### The Young's modulus of crystals of space group I4/mmm that contain oxygen and the selection of a candidate

Among 10 crystals of space group I4/mmm that contain oxygen, one was sought whose Young's modulus came to 238.5 GPa, to within 8.0 GPa. The candidates were calculated one by one with MACE-MPA-0, using MACE 0.3.16.

Values of the formation energy, known for each candidate from earlier work, are given in the table below.

```
candidate      formation energy (eV/atom)
Ba2CaGe4PbO12                      −2.037
Ba4ZrHf2TiO12                      −3.411
Y2AgO4                             −2.589
Na12I2BrClO4                       −1.445
Sr2TiO4                            −3.191
Li2Ta2CdO7                         −2.509
K5NaAu2O2                          −0.820
Li2PbSb2O7                         −1.659
CsRbK2Nb4O12                       −2.501
Rb2Li2Br2O                         −1.567
```

In choosing among the candidates, use was made of earlier results for crystals of space group I4/mmm that contain oxygen: those with a higher formation energy had mostly shown a lower Young's modulus. A first calculation, for K5NaAu2O2, gave a Young's modulus of 30.3 GPa. The result fell short of the target, and a candidate with a lower formation energy was chosen, Y2AgO4 at −2.589 eV/atom. This gave 116.7 GPa. The value lay below the target. The next candidate therefore had a lower formation energy: Ba4ZrHf2TiO12, with −3.411 eV/atom, which gave 234.7 GPa. This crystal matched the target, and the search was complete after three runs.